## Tuning the volume per atom of In2Cu2TeS3 (C2) by pressure

This memo reports a search for the pressure at which In2Cu2TeS3 (C2) has a volume per atom of 21.87 Å³, to within 0.06 Å³. All runs use PBEsol in GPAW 26.7.0. Only the following settings can be checked: 0, 1, 2, 3 and 4 GPa.

Starting at 4 GPa yields 21.59 Å³. Current result: too low. It is known that pressure lowers the volume per atom. That points to 3 GPa, which gives 21.84 Å³. Since this is within tolerance, the search ends after two runs.